Among 12 crystals that contain zinc, the search is for a crystal with a band gap of 4.62 eV, allowing 0.10 eV. Each candidate's band gap is computed in turn with HSEsol in the unnamed code. All structures entered the calculations already relaxed, the relaxation having been done with PBEsol.

Each candidate's mean atomic mass is known from the outset and appears in the table below.

| candidate | structure | mean atomic mass (u) |
|---|---|---|
| Zn2Sn3S5 | I4/mmm | 64.72 |
| Zn5HgTe3Se3 | P3m1 | 95.60 |
| Zn2TeSe | P2 | 84.33 |
| MgZnO2 | Pmn2_1 | 30.42 |
| ZnFeO2 | P4/mmm | 38.31 |
| K2ZnPbAs2 | P-6m2 | 83.44 |
| BaSrZn2S2O2 | Amm2 | 56.48 |
| ZnCdCu2O4 | P4/mmm | 46.11 |
| MgZn3O4 | R3m | 35.56 |
| Zn3HgTeS3 | Cm | 77.56 |
| Zn3Be2SeS4 | R3m | 42.14 |
| Mg5ZnO6 | P4/mmm | 23.57 |

Among crystals that contain zinc, previous calculations indicate that a higher mean atomic mass usually goes with a smaller band gap. This trend informs which candidate to examine next. Calculated first, Zn2TeSe has a band gap of 1.34 eV. The last result lies below the target, which points to a crystal with a lower mean atomic mass. ZnFeO2, at 38.31 u, produces 0.00 eV. With ZnFeO2, the value moved in the wrong direction, a reminder that the mean atomic mass is only a rough guide. The search proceeds. Since the value is too low, the next candidate should have a lower mean atomic mass. Mg5ZnO6, with 23.57 u, gives 4.64 eV. With this value close to 4.62 eV, the search has found its crystal after three runs.